The aim is to find, by calculation with r2SCAN in GPAW, the biaxial strain in the (001) plane for which the volume per atom of PbSe (rock salt) equals 30.2 Å³ within 0.1 Å³. Calculations are available at 0, +0.75, +1.5 and +2.25 % and at no other settings.

The first run, at 0 %, gives 29.4 Å³.

It is known that stretching a crystal usually gives it more volume. Given a value that is too low, the search turns to +1.5 %, where the result is 30.2 Å³.

Since this falls within the tolerance, the search is complete.